We want the uniaxial strain along z at which the volume per atom of SnO (P4/nmm) reaches 16.24 Å³, within 0.02 Å³. PBEsol calculations in the unnamed plane-wave code answer this. We restrict the search to the settings we can compute, which are 0, +0.6, +1.2, +1.8, +2.4 and +3 %.

Run one uses +0.6 % and yields 16.28 Å³.
Physics points the way here: stretching a crystal usually gives it more volume. With the value too high, we pick 0 %. The result is 16.18 Å³.
The search ends without a match. Results for 0 % and +0.6 % bracket the target of 16.24 Å³, but both miss the tolerance. We report +0.6 % as the closest, at 16.28 Å³. Linear interpolation puts the target near +0.36 %.